**Locating a wanted Grüneisen parameter among crystals that contain antimony**

This entry identifies which of 10 crystals that contain antimony has a Grüneisen parameter of 1.78, within 0.05. It calculates the Grüneisen parameter for one candidate at a time with PBEsol in VASP. Earlier calculations provide the bulk modulus of every candidate. The table shows these values.

```json
[
  {"candidate": "Mg4AgPd3Sb4 (P-43m)", "bulk modulus (GPa)": 83.0},
  {"candidate": "Ag3Sb (Pmm2)", "bulk modulus (GPa)": 95.0},
  {"candidate": "Ga2SbP (P3m1)", "bulk modulus (GPa)": 63.0},
  {"candidate": "Al4Sb3P (P-43m)", "bulk modulus (GPa)": 60.1},
  {"candidate": "Y3ScPt4Sb4 (P-43m)", "bulk modulus (GPa)": 113.7},
  {"candidate": "La4Bi3Sb (Pm-3m)", "bulk modulus (GPa)": 53.9},
  {"candidate": "Ga4Sb3P (P-43m)", "bulk modulus (GPa)": 57.5},
  {"candidate": "BeSnSb2 (I-42d)", "bulk modulus (GPa)": 51.8},
  {"candidate": "La2SbP (P4/mmm)", "bulk modulus (GPa)": 65.5},
  {"candidate": "In4Sb3P (P-43m)", "bulk modulus (GPa)": 47.5}
]
```

For crystals that contain antimony, earlier results link a higher bulk modulus to a larger Grüneisen parameter in most cases. The choice of the next candidate follows this trend.

Ag3Sb comes first and gives 3.03. That is too high, so the next candidate has a lower bulk modulus: Ga2SbP, with a bulk modulus of 63.0 GPa. It gives 0.75. The last two results, joined by a straight line, point to a bulk modulus of about 77.5 GPa. Mg4AgPd3Sb4 (83.0 GPa) lies nearest and gives 1.76. The crystal therefore fits the target, which ends the search.